## The biaxial strain in the (010) plane required for a given volume per atom of ZrMoO5 (Pm)

The question considered here is at which biaxial strain in the (010) plane the volume per atom of ZrMoO5 (Pm) reaches 13.747 Å³, to within 0.050 Å³. It is answered by calculations with PBEsol in VASP. Only the settings -2, -1, 0, +1 and +2 % are accessible to calculation.

Starting at 0 %, one obtains 13.535 Å³. The next run uses +2 % and gives 14.024 Å³. This setting was chosen because the value so far was too low, and stretching a crystal usually gives it more volume. According to a straight line through the last two points, the target lies at about +0.9 %. Of the available settings, +1 % is nearest. It yields 13.781 Å³. The deviation from the target is within the tolerance, and the search ends here.